## Looking through crystals that contain ruthenium for the right density of states near the Fermi level

Target: a density of states near the Fermi level of 0.18 states/eV per atom, within 0.02 states/eV per atom, among 10 crystals that contain ruthenium. Each candidate is calculated separately with HSE06 in VASP 6.6.1. Here is the known mean atomic mass for every candidate:

```
candidate     structure  mean atomic mass (u)
RuS2             rutile                  55.1
NbCo2Ru          P4/mmm                  78.0
Al2Ru      antifluorite                  51.7
AlRu          CsCl type                  64.0
TaCo2Ru          P4/mmm                 100.0
PtRu             P4/mmm                 148.1
PtRu          CsCl type                 148.1
RuO2             rutile                  44.4
GaRu          CsCl type                  85.4
Co2RuMo          P4/mmm                  78.7
```

For crystals that contain ruthenium, previous results show the density of states near the Fermi level is mostly higher where the mean atomic mass is higher. We use this to pick the next candidate. GaRu goes first and comes out at 0.53 states/eV per atom. The result is above the target, so the next candidate should have a lower mean atomic mass. RuO2 has 44.4 u and comes out at 0.17 states/eV per atom. So this crystal is the one, and no further candidates need checking.